A target band gap among crystals of space group Fd-3m

The task is to identify which of 9 crystals of space group Fd-3m reaches a band gap of 2.19 eV within 0.10 eV. Calculations with PBE in PySCF 2.15.1 treat one candidate at a time. All calculations start from structures relaxed beforehand with PBEsol.

The table below lists each candidate together with its mean atomic mass, which is known beforehand.

\begin{tabular}{lr}
\hline
candidate & mean atomic mass (u) \\
\hline
CsAlSe2 & 79 \\
SnS2 & 61 \\
Si3N4 & 20 \\
Si3Sb4 & 82 \\
CsAlO2 & 48 \\
Zr3N4 & 47 \\
Sn3N4 & 59 \\
Ge3N4 & 39 \\
Hf3N4 & 84 \\
\hline
\end{tabular}

Among crystals of space group Fd-3m, a higher mean atomic mass mostly goes with a smaller value of band gap, according to earlier results. The search makes use of this.

1. First, Zr3N4 is calculated, giving a band gap of 0.56 eV.
2. Because the result is too low, Si3N4 is calculated next. Its mean atomic mass of 20 u is lower, and it yields 3.39 eV.
3. Because the result is too high, Ge3N4 is calculated next. Its mean atomic mass of 39 u is higher, and it yields 2.20 eV.

This crystal fulfils the condition, which concludes the search.